Searching crystals that contain gallium for a target band gap

The search is for a crystal among 11 crystals that contain gallium whose band gap is 0.44 eV, within 0.07 eV. Candidates are calculated one at a time with revPBE in Elk 10.4.9. The structures entering these calculations are those obtained earlier by relaxation with PBE. Below, each candidate is listed with its mean atomic mass, which is already known.

```
candidate,structure,mean atomic mass (u)
Al2GaSb2As,P3m1,73.7
GaN,wurtzite,41.9
LiGa2Rh,Heusler,62.3
GaN,zinc blende,41.9
GaInP2,P-4m2,61.6
GaN,rock salt,41.9
CaYGaO4,I4mm,37.5
ScGa3,Cu3Au type,63.5
Ga3Pt2,P-3m1,119.9
GaRu,CsCl type,85.4
Ga3SbAs2,I-4m2,80.1
```

The choice of candidates rests on earlier results for crystals that contain gallium: in these, a higher mean atomic mass usually comes with a smaller band gap.

The first candidate is Ga3Pt2, whose band gap comes out as 0.00 eV.

The value falls short of the target, so the search moves to a lower mean atomic mass, taking GaRu (85.4 u). Its result is 0.00 eV.

To raise the value, a crystal with a lower mean atomic mass is needed. Al2GaSb2As, with 73.7 u, gives 0.39 eV.

The result agrees with 0.44 eV within the tolerance, which identifies this crystal as the one sought.